The aim is to find, among 11 crystals that contain tungsten, a crystal whose formation energy is 0.41 eV/atom within 0.05 eV/atom. We use PBE in VASP and calculate one candidate at a time.

Earlier calculations give the mean nearest-neighbour distance for every candidate, as listed here.

| candidate | mean nearest-neighbour distance (Å) |
|---|---|
| Sr2NiWS6 (Fm-3m) | 2.540 |
| Rh3W (P6_3/mmc) | 2.703 |
| Pd2PtWSi4 (Pm) | 2.490 |
| TaAl5CuW (P4/mmm) | 2.686 |
| Nb2CrWN2 (P4mm) | 2.121 |
| Hf3WO8 (Amm2) | 2.065 |
| MnWSb2 (P-3m1) | 2.737 |
| Ta5WC6 (Cmmm) | 2.224 |
| W6C5 (C2/m) | 2.157 |
| TaWB2 (R-3m) | 2.254 |
| ZrTiWN3 (P3m1) | 2.172 |

In earlier results for crystals that contain tungsten, a larger mean nearest-neighbour distance usually came with a higher formation energy. The search makes use of this. Our first choice is Pd2PtWSi4, with a result of -0.43 eV/atom. We need a higher value, so we choose MnWSb2 with its larger mean nearest-neighbour distance of 2.737 Å. It gives 0.39 eV/atom. This is the crystal we were after, which ends the search after two runs.